Pressure required for a given minimum optical phonon frequency in Co2Sn3Pb (Fmm2)

The pressure giving a minimum optical phonon frequency of 99 cm⁻¹ ± 1 cm⁻¹ for Co2Sn3Pb (Fmm2) is sought. Runs are made with PET-OMat-S in UPET. Calculations can be carried out at 0, 2, 4, 6 and 8 GPa and at no other settings.

A first run at 0 GPa gives 86 cm⁻¹.

2 GPa was chosen next, because the first run, made at one end of the range, had given a value that was too low and left settings on only one side. It gave 91 cm⁻¹.

A straight line through the last two runs reaches the target at about 5.2 GPa. The nearest available setting, 6 GPa, gives 99 cm⁻¹.

The result lies within the tolerance of the target, so the search was ended after three runs.